We seek the thickness of a film with (10-10) faces at which the minimum direct gap of CdTe (wurtzite) comes to 1.208 eV, within 0.040 eV. Each run is a calculation with LDA in PySCF 2.15.1. The calculations start from structures relaxed with another method, r2SCAN. Calculations can be run only at the settings 4, 7.9, 11.9 and 15.8 Å.

The search starts at 15.8 Å, where the value is 1.058 eV.
The opening run sat at one end of the range of settings. Its value is too low. This leaves only the settings on one side. The search continues with 11.9 Å, which yields 1.202 eV.
This meets the target of 1.208 eV within the tolerance. The search stops after two runs.